Out of 11 crystals that contain hafnium, the aim was to find one with a band gap of 0.892 eV, allowing 0.200 eV. Candidates were calculated one after another with optB86b-vdW in VASP. All crystal structures had been relaxed beforehand with PBE. The known mean atomic mass of each candidate is given below.

| candidate | structure | mean atomic mass (u) |
|---|---|---|
| Sr4HfO6 | R-3c | 56.8 |
| Zr2HfO6 | P-3m1 | 50.8 |
| HfS2 | P2_1/c | 80.9 |
| HfMo | Cmmm | 137.2 |
| Zr2HfTiN4 | P2/m | 58.1 |
| ZrHf3N2 | Cc | 109.1 |
| HfSiO4 | Pmc2_1 | 45.1 |
| ZrHfSi2O8 | I-4m2 | 37.8 |
| YHfCoNi | Pmc2_1 | 96.3 |
| HfSn2O6 | P-3m1 | 56.9 |
| HfTi2O6 | P-3m1 | 41.1 |

For crystals that contain hafnium, earlier results indicated that a higher mean atomic mass mostly went with a smaller band gap. We used this to choose among the candidates.

1. The first candidate was HfSiO4, whose band gap came out as 4.571 eV.
2. The last value exceeded the target, so ZrHf3N2, with its higher mean atomic mass of 109.1 u, was calculated next, giving 0.000 eV.
3. The linear estimate from the last two runs was a mean atomic mass of about 96.6 u. Among the crystals left, YHfCoNi, at 96.3 u, was nearest, and its calculation gave 0.000 eV.
4. The value lay below the target, so the search moved to a lower mean atomic mass. For HfS2, with 80.9 u, the calculation gave 0.912 eV.

This crystal met the target within the tolerance, and the search ended after four runs.